### Dependence of the mean nearest-neighbour distance of NbN (I4_1md) on biaxial strain in the (100) plane

At which biaxial strain in the (100) plane does the mean nearest-neighbour distance of NbN (I4_1md) come to 2.2528 Å, within 0.0020 Å? We answer this with PET-OMat-S calculations in UPET. Calculations are available only at -2, -1, 0, +1 and +2 %.

We begin at -2 %, which gives 2.2226 Å. The value so far is too low. Since stretching a crystal usually moves its atoms apart, the next run used -1 %, which gave 2.2302 Å.

Drawing a straight line through the last two results gives about +2.0 % for the target. At +2 %, the nearest setting available, the result is 2.2535 Å. This result lies within the tolerance, which ends the search after three runs.